I am searching 11 crystals of space group P6_3/mmc for a band gap of 2.6 eV, within 0.1 eV, calculating one candidate at a time with r2SCAN+D3(BJ) in the unnamed plane-wave code. The mean nearest-neighbour distance for every candidate is known from previous runs. Here they are:

```
candidate  mean nearest-neighbour distance (Å)
BaAgBi                                    3.13
NbSe2                                     2.60
Ti2Al                                     2.65
PtS2                                      2.44
TaSe2                                     2.59
LiTaO2                                    2.10
CuScO2                                    1.89
VSe2                                      2.49
MoS2                                      2.40
SiO2                                      1.60
AlAgO2                                    1.96
```

I go by a trend among crystals of space group P6_3/mmc: a larger mean nearest-neighbour distance usually comes with a smaller band gap.

1. The first candidate is BaAgBi, and its band gap comes out as 0.0 eV.
2. Too low. I moved to VSe2, whose mean nearest-neighbour distance is smaller (2.49 Å), and got 0.2 eV.
3. That is too low, so next is a crystal with a smaller mean nearest-neighbour distance: CuScO2, at 1.89 Å. It gives 2.6 eV.

That matches 2.6 eV within tolerance, so I have my crystal.